### Identifying a crystal with the required substitution energy among zinc-doped crystals

This section describes a search among 10 zinc-doped crystals for one whose substitution energy equals 1.15 eV, within 0.20 eV. Each candidate is calculated individually with PBEsol in the unnamed plane-wave code. Values of the distance to the site's neighbours from earlier calculations are available for each candidate and are shown in the table below.

```
candidate    crystal structure                                                                 defect  mean distance to neighbours (Å)
SrYCuSe3                  Cmcm                                             Zn-doped, cell of 36 atoms                             2.44
GaBO3                     R-3c                                             Zn-doped, cell of 40 atoms                             1.78
Al3NiPt                     Cm  Zn-doped, −0.5% biaxial strain in the (11-20) plane, cell of 30 atoms                             2.75
Ni2Pt2SiGe3                 Pm                                             Zn-doped, cell of 32 atoms                             2.62
CdCN2                     R-3m                                             Zn-doped, cell of 32 atoms                             2.21
GaCuSiSe4                  I-4                                             Zn-doped, cell of 35 atoms                             2.43
MnB2                    P6/mmm                                             Zn-doped, cell of 24 atoms                             2.28
NiIr2RuSi8                Cmmm                                             Zn-doped, cell of 24 atoms                             2.51
SiC                       P3m1                                             Zn-doped, cell of 40 atoms                             2.03
SiO2                  P4_2/mnm                                             Zn-doped, cell of 24 atoms                             1.94
```

The selection of candidates is guided by earlier results for zinc-doped crystals, in which a larger distance to the site's neighbours mostly goes with a lower substitution energy.

1. For Zn-doped NiIr2RuSi8, the first crystal considered, the calculation gives 2.35 eV.
2. The value lies above the target. The search therefore moves to Zn-doped Ni2Pt2SiGe3, whose distance to the site's neighbours of 2.62 Å is larger, and obtains 1.83 eV.
3. As the result is too high, a candidate with a larger distance to the site's neighbours is taken next. For Zn-doped Al3NiPt (2.75 Å), the calculation gives 0.87 eV.

No candidate remains to be evaluated within the expected interval. The results obtained and the selection rule place the distance to the site's neighbours of the wanted crystal between 2.62 Å and 2.75 Å, and no untried candidate lies there. The nearest value found was 0.87 eV, for Zn-doped Al3NiPt.